The aim is to determine the biaxial strain in the (0001) plane at which the minimum direct gap of WSe2 (P6_3/mmc) reaches 1.772 eV to within 0.020 eV. The question is addressed through calculations with LDA in PySCF. Prior to these calculations, the crystal structures were relaxed with PBE+D3(BJ). Runs were possible at -1.6, -0.8, 0, +0.8 and +1.6 % only, and the discussion below is confined to these settings.

At 0 %, the initial calculation yields a value of 1.579 eV. This value is below the target, and a single run does not reveal in which direction the setting should change. A second calculation is therefore made at +1.6 %, giving 1.378 eV.

Linear estimation from the two latest runs suggests a setting of about -1.54 %. The nearest available choice, -1.6 %, is calculated next and yields 1.768 eV. The result agrees with the target of 1.772 eV to within the tolerance, so no further runs are required.

In summary, the complete sequence of runs is set out in the following table.

```
strain (%)  minimum direct gap (eV)
0                             1.579
1.6                           1.378
-1.6                          1.768
```